Searching crystals of space group R-3m for a wanted formation energy

This search covers 12 crystals of space group R-3m. The target is a formation energy of −2.14 eV/atom, within 0.10 eV/atom. We run r2SCAN in VASP for one candidate at a time.

For each candidate, the mean nearest-neighbour distance is known from earlier work. Here are the values.

| candidate | mean nearest-neighbour distance (Å) |
|---|---|
| CaHfN2 | 2.293 |
| Sn2SeS | 2.939 |
| LiMoO2 | 2.070 |
| Mg2AlGa3O8 | 1.949 |
| NaHgBr2 | 3.012 |
| In2PTe | 2.854 |
| Mg2GaIn3O8 | 2.042 |
| Bi2S3 | 2.753 |
| Mg3ZnSi2O8 | 1.779 |
| TiCo4W | 2.474 |
| MoSn3S8 | 2.499 |
| CuSn | 2.748 |

This rule holds for crystals of space group R-3m in earlier results: if the mean nearest-neighbour distance is larger, the formation energy is mostly higher too. It guides the search. First we calculate In2PTe. Its formation energy is −0.27 eV/atom. The result is too high, so we go to a smaller mean nearest-neighbour distance. The next candidate is LiMoO2 (mean nearest-neighbour distance 2.070 Å). We get −2.05 eV/atom. So this crystal is the one we wanted. We stop.